Picking from films with (110) faces a crystal with the right ionisation energy

To find a crystal with an ionisation energy of 5.6 eV (within 0.1 eV) among 12 films with (110) faces, I ran HSE06@PBE calculations in GPAW 26.7.0, one candidate after another. Bear in mind that the structures were relaxed with a different method, PBEsol, before these runs.

For each candidate, the band gap is known from earlier work, and I've listed it below.

| candidate | crystal structure | film | band gap (eV) |
|---|---|---|---|
| InAlN2(110) | P4/mmm | 8.8 Å | 1.5 |
| BeTe(110) | – | 12 Å, Te at the surface | 2.3 |
| MgSiAs2(110) | I-42d | 10.5 Å | 1.6 |
| SnO2(110) | I4_1/amd | 7.1 Å | 3.1 |
| SiGe7(110) | C2/m | 13.0 Å, H-capped | 1.1 |
| NaSi2N3(110) | Cmc2_1 | 4.8 Å | 3.9 |
| HfNF(110) | half-Heusler | 9.1 Å | 4.3 |
| MgS(110) | rock salt | 5.5 Å | 1.8 |
| Al5In2N7(110) | – | 11 Å, In at the surface | 1.4 |
| CsSrCl3(110) | Cmcm | 8.3 Å | 6.1 |
| GeS2(110) | I-42d | 13.8 Å | 3.1 |
| ZnS(110) | zinc blende | 13.3 Å | 3.6 |

Among films with (110) faces, a larger band gap usually goes with a higher ionisation energy, at least in earlier results. That steered which candidates I picked. MgS(110) was calculated first and gave an ionisation energy of 5.4 eV. Being below the target, this pointed towards a larger band gap, so I took BeTe(110) next, with a band gap of 2.3 eV, and got 5.6 eV. So this is the crystal in question, and the search ended after two runs.